Here the aim was a transverse speed of sound of 2.30 km/s, within 0.10 km/s, among 13 crystals of space group P-43m. Each candidate was calculated in turn at the PET-OMAD-S level in UPET.

For every candidate, the mean atomic mass is available beforehand, as listed below.

```
candidate    mean atomic mass (u)
Ni4Si5Ge3                    49.4
Zn4S3O                       46.7
B4SbP3                       32.2
In4SbP3                      84.2
In4BiP3                      95.1
Al4Sb3As                     68.5
Na5Li3Te4                    53.8
In4AsP3                      78.4
In4P3N                       70.8
Be4TeS3                      32.5
Mg4Ag4Bi3Sb                 106.4
Li4Mg4Bi3As                  68.9
Mg3Sb2P4                     48.9
```

Guided by earlier results for crystals of space group P-43m, candidates were chosen on the basis that a higher mean atomic mass mostly goes with a lower transverse speed of sound among them. We began with In4P3N, whose transverse speed of sound comes out as 2.62 km/s. Next, In4AsP3 was chosen for its higher mean atomic mass of 78.4 u, since the previous value was too high. It yields 2.45 km/s. Assuming a linear relation between the last two points, the target corresponds to a mean atomic mass of roughly 85.1 u. Among the candidates left, In4SbP3 is closest at 84.2 u, and it yields 2.33 km/s. This crystal is therefore the one sought, and the search ended after three runs.